In this exercise, the density of 12 crystals that contain oxygen is calculated one candidate at a time, using SevenNet-0+D3(BJ) in SevenNet 0.13.0, until one comes within 0.10 g/cm³ of 6.11 g/cm³.

The mean atomic mass needs no calculation, as it is known for all candidates. It is shown in the table below.

| candidate | mean atomic mass (u) |
|---|---|
| BaZrI2O2 (P4mm) | 85.73 |
| SrCaTi2O6 (P4/mmm) | 31.94 |
| SrCaZr2O6 (P4/mmm) | 40.61 |
| LiGaO2 (P4_12_12) | 27.17 |
| SiGeN2O (Cc) | 28.95 |
| BaCu2O2 (I4_1/amd) | 59.28 |
| LaTaSi2O8 (I-4m2) | 42.00 |
| Sc3BiO6 (R3) | 43.98 |
| Sr2ScTaO6 (P4/mmm) | 49.71 |
| K4SiSnO6 (P2_1/m) | 33.27 |
| CdH2O2 (Cm) | 29.28 |
| TaInBiSbO8 (Cm) | 62.88 |

Among crystals that contain oxygen, a higher mean atomic mass has mostly gone with a higher density in earlier results. This helps us decide which candidate to try.

For CdH2O2, the first candidate, the calculated density is 4.84 g/cm³.

Too low. A higher mean atomic mass should help, so Sr2ScTaO6 is next, with a mean atomic mass of 49.71 u. It gives 6.16 g/cm³.

That is within the tolerance, so the search ends here after two runs.